# A search among crystals with the antifluorite structure for a given Fermi velocity

The task is to identify which of 8 crystals with the antifluorite structure has a Fermi velocity within 0.20 ×10⁵ m/s of 10.75 ×10⁵ m/s, calculating the Fermi velocity with optB88-vdW in VASP 6.6.1 for one candidate at a time.

Earlier calculations already provide the mean nearest-neighbour distance for each candidate. These values are:

| candidate | mean nearest-neighbour distance (Å) |
|---|---|
| Al2Au | 2.622 |
| In2Pt | 2.803 |
| Mg2Pt | 2.706 |
| Al2Co | 2.444 |
| Ga2Au | 2.691 |
| Cu2O | 2.232 |
| Al2Pt | 2.573 |
| Ga2Pt | 2.604 |

Earlier results show a trend for crystals with the antifluorite structure. Those whose mean nearest-neighbour distance is larger mostly have a higher Fermi velocity, and this guides the selection.

Candidate 1, Mg2Pt, yields 9.71 ×10⁵ m/s. Too low. Next is In2Pt, whose mean nearest-neighbour distance is larger at 2.803 Å. Result: 10.70 ×10⁵ m/s. The search therefore ends: this is the crystal sought.